## Adjustment of the pressure for a chosen volume per atom of C5F4 (P2_1/c)

The question here is at which pressure the volume per atom of C5F4 (P2_1/c) reaches 11.20 Å³, within 0.05 Å³. I answered it with r2SCAN+D4 calculations in the unnamed plane-wave code. I could run the calculations only at the following settings: 0, 0.5, 1 and 1.5 GPa.

I began at 0.5 GPa, which gave 11.54 Å³.

It is known that pressure lowers the volume per atom. Because the current value was too high, this pointed to 1 GPa as the next setting, and the run there gave 11.20 Å³. This falls within the tolerance, and the search was complete.